## Picking a crystal from films that contain nitrogen by its ionisation energy

Which of 11 films that contain nitrogen had an ionisation energy of 7.24 eV, within 0.08 eV? To find out, we calculated the ionisation energy of one candidate at a time, using HSE06@PBE in GPAW. We did not relax the structures in this step. They had already been relaxed with LDA.

For each candidate, the band gap was available from earlier calculations, and we gathered these values into the table below.

```json
[
  {"candidate": "B3PN2(100)", "crystal structure": "Imm2", "film": "4.1 Å", "band gap (eV)": 0.8},
  {"candidate": "LiSi2N3(110)", "crystal structure": "Cmc2_1", "film": "4.6 Å", "band gap (eV)": 4.6},
  {"candidate": "Si3N4(0001)", "crystal structure": "P6_3/m", "film": "4.3 Å", "band gap (eV)": 2.7},
  {"candidate": "ZnGeN2(100)", "crystal structure": "Pna2_1", "film": "10.8 Å", "band gap (eV)": 2.4},
  {"candidate": "GaInN2(11-20)", "crystal structure": "P3m1", "film": "10.0 Å", "band gap (eV)": 1.7},
  {"candidate": "BN(11-20)", "crystal structure": "wurtzite", "film": "6.4 Å", "band gap (eV)": 5.0},
  {"candidate": "Al4As3N(10-10)", "crystal structure": "–", "film": "14 Å, N at the surface", "band gap (eV)": 1.7},
  {"candidate": "Si2N2O(110)", "crystal structure": "Cmc2_1", "film": "18.7 Å", "band gap (eV)": 5.3},
  {"candidate": "GaAlN2(11-20)", "crystal structure": "P3m1", "film": "6.2 Å", "band gap (eV)": 3.6},
  {"candidate": "Si6AsN5O3(110)", "crystal structure": "–", "film": "14 Å, As at the surface", "band gap (eV)": 1.5},
  {"candidate": "B2PN(11-20)", "crystal structure": "R3m", "film": "8.6 Å", "band gap (eV)": 1.1}
]
```

We used a trend seen in earlier results for films that contain nitrogen: those with a larger band gap mostly had a higher ionisation energy. This guided which candidate we picked. As the first candidate we took GaAlN2(11-20). The result was 6.67 eV. This was too low, so next we chose a crystal with a larger band gap: LiSi2N3(110), whose band gap is 4.6 eV. It gave 6.14 eV. The calculation for LiSi2N3(110) moved away from the target. This went against the rule of thumb, so the band gap did not tell the whole story. The search continued. Since the value was too low, the next candidate needed a larger band gap. We took Si2N2O(110) (5.3 eV), which gave 7.67 eV. A straight line through the last two results put the target at a band gap of about 5.1 eV. Of the candidates left, BN(11-20) came nearest (5.0 eV), and it gave 7.29 eV. Its result fell within the tolerance of the target, and we ended the search after four runs.